Search for the biaxial strain in the (0001) plane that brings the effective hole mass of GaInO3 (R-3) to 1.573 mₑ, within 0.040 mₑ. The values are calculated with PBEsol in VASP. Only the following settings are available: -1.6, -0.8, 0 and +0.8 %.

The first run is at 0 %. It gives 1.691 mₑ.

A second run is needed to find the direction, since the value is too high. At -1.6 % it gives 1.447 mₑ.

The last two runs define a straight line. It hits the target near -0.77 %. The run at -0.8 %, the nearest setting, gives 1.566 mₑ.

The target was 1.573 mₑ. This result is within the tolerance, so the search ends.

Below is every run from the text above, in the order of calculation.

| strain (%) | hole mass (mₑ) |
|---|---|
| 0 | 1.691 |
| -1.6 | 1.447 |
| -0.8 | 1.566 |